# Which of the crystals that contain tantalum has the target bulk modulus?

This search covers 16 crystals that contain tantalum. The goal is a bulk modulus of 271.2 GPa within 6.0 GPa, and we calculate candidates one at a time using PET-MAD-S 1.6 in UPET.

Earlier calculations give the formation energy of each candidate, listed below.

```
candidate     structure  formation energy (eV/atom)
Ta2Nb2As3P           P1                     −0.7892
TaNbW6Si6Ge2       Fmm2                      0.1017
HfTa2N3           P-3m1                     −1.3147
Ta5NbC6            Pmmm                     −0.7288
TaSiC2           P6_3mc                     −0.0415
TiTaSi2Ge2         F222                     −0.3933
TiTaCN               Cm                     −1.2739
TaNb5N6            C2/m                     −1.1692
TaMoAs3            C2/m                     −0.3980
TaNbAs2P2            Cm                     −0.6464
TiTaN2            P-6m2                     −1.6412
TaW2MoN4           P3m1                     −0.5275
TaNbAsP              Pc                     −0.8721
HfTa5C6           P-3m1                     −0.8061
ZrTa6C7            C2/m                     −0.7862
Ta3NbC4            C2/m                     −0.7285
```

Past results for crystals that contain tantalum point the way: a higher formation energy has mostly come with a lower bulk modulus, and the choice follows from that. First up is Ta5NbC6, with a bulk modulus of 250.0 GPa. Too low a value calls for a lower formation energy. The candidate TaNbAsP, with −0.8721 eV/atom, is calculated next and gives 165.2 GPa. The step to TaNbAsP went against expectations and away from the target. The formation energy alone does not decide the outcome, and we continue from here. To bring the value up I chose HfTa2N3, with a lower formation energy (−1.3147 eV/atom). It gives 253.7 GPa. That is too low, so a crystal with a lower formation energy is next: TiTaN2, whose formation energy is −1.6412 eV/atom. It gives 271.1 GPa. That fits the target of 271.2 GPa, so this crystal is the answer.